Problem: which of the 13 crystals that contain palladium has a transverse speed of sound of 2.05 km/s, to within 0.04 km/s? The transverse speed of sound is calculated with LDA in the unnamed code, one candidate at a time. Known values of mean atomic mass for the candidates:

| candidate | structure | mean atomic mass (u) |
|---|---|---|
| Cr2Pd5Pt | I4/mmm | 103.9 |
| Cu3Au4PdSn4 | C2/m | 130.0 |
| PdPt3Te5Se3 | R3 | 130.5 |
| YPdSn | half-Heusler | 104.7 |
| PdPt3Te8 | R-3 | 142.7 |
| Cr2Pd3Pt3 | Fmmm | 126.1 |
| ScPdSn | half-Heusler | 90.0 |
| CePdSn | half-Heusler | 121.8 |
| Pd2As3P | P1 | 78.1 |
| CoNiPd2Ge4 | Pm | 77.6 |
| NiCuPdSb | Pmmm | 87.6 |
| PdAs2 | C2/c | 85.4 |
| Pd2AsP3 | P1 | 63.4 |

Earlier results for crystals that contain palladium show that those with a higher mean atomic mass mostly have a lower transverse speed of sound. This guides the choice. The calculation for Pd2AsP3, taken first, gives 3.09 km/s. Above target, so the next candidate has a higher mean atomic mass. This is CePdSn, at 121.8 u, giving 2.05 km/s. We have found the crystal matching 2.05 km/s, after two runs.